Selecting from crystals that contain copper by density

With r2SCAN in VASP, the density of 12 crystals that contain copper is calculated in turn to find one within 0.300 g/cm³ of 5.316 g/cm³. The candidates and their known mean atomic mass are as follows:

\begin{tabular}{lrr}
\hline
candidate & structure & mean atomic mass (u) \\
\hline
InCuGeSnO6 & R3 & 46.6 \\
Ga6Cu2AsP3Te4 & Fmm2 & 76.5 \\
CeCuSiH & P-3m1 & 58.2 \\
TlCuSeS & Pmm2 & 94.7 \\
CuAuSnBi & P3m1 & 147.1 \\
Mg6GaCu & Amm2 & 34.9 \\
Ti4Cu3O12 & Im-3 & 30.2 \\
ZnNiCu2 & P4/mmm & 62.8 \\
TiCu4GeSe6 & Cm & 70.7 \\
Co2NiCu3 & P-3m1 & 61.2 \\
Li2VCuS4 & P-42m & 32.1 \\
Ni2Cu3 & C2/m & 61.6 \\
\hline
\end{tabular}

For crystals that contain copper, earlier results link a higher mean atomic mass to a higher density in most cases, which guides the choice of candidate.

For Li2VCuS4, the first candidate, the density is 2.262 g/cm³. The value is too low, so TiCu4GeSe6 is tried next for its higher mean atomic mass of 70.7 u. It gives 5.435 g/cm³. That meets the target of 5.316 g/cm³, and the search stops after two runs.